# A worked search through crystals that contain phosphorus for a given shear modulus

Here it is shown how one of 10 crystals that contain phosphorus can be found with a shear modulus within 1 GPa of 103 GPa. Each calculation is made with PET-MAD-S 1.6+D3(BJ) in UPET and covers a single candidate. Earlier calculations have provided the formation energy of all candidates. They are collected in the following table.

| candidate | structure | formation energy (eV/atom) |
|---|---|---|
| Al2Ga8Sb6AsP3 | P1 | −0.30 |
| TaNbP2 | Pc | −1.10 |
| Cd2SbPS6 | Cm | −0.48 |
| Al3Ga3Sb3AsP2 | P31m | −0.35 |
| Al6SbAsP4 | Pm | −0.57 |
| Al5InP6 | C222 | −0.65 |
| Ga6SbAsP4 | Pm | −0.42 |
| Al2AsPSe4S4 | P-4 | −0.55 |
| Al7GaP8 | R3m | −0.69 |
| AlIn4Sb2P3 | R3m | −0.28 |

In earlier results for crystals that contain phosphorus, crystals with a higher formation energy mostly showed a lower shear modulus. Candidates are therefore picked with this trend in mind. The calculation is first made for Al6SbAsP4, giving 41 GPa. This result is too low, so a crystal with a lower formation energy is chosen next: TaNbP2, whose formation energy is −1.10 eV/atom. It gives 103 GPa. With this crystal the target is reached, so no further candidates need to be calculated.